### Which pressure gives CaF2 (fluorite) the volume per atom we want

We want the pressure at which CaF2 (fluorite) has a volume per atom of 13.95 Å³, give or take 0.05 Å³. I used PBE in the unnamed code to find it. Any run would have to use one of -2, -1, 0, 0.7, 1.5, 3, 5, 7.5 and 10 GPa.

The first run, at 7.5 GPa, gives 12.87 Å³. Right now the value is too low. Since pressure lowers the volume per atom, I moved to 5 GPa. The value there is 13.18 Å³. Drawing a straight line through the last two points puts the target near −1.21 GPa. The nearest setting I can use is −1 GPa. It gives 14.13 Å³. A straight line through the last two runs reaches the target at about 0.14 GPa. The nearest available setting is 0 GPa, which gives 13.95 Å³. This is close enough to 13.95 Å³. The search ends after four runs.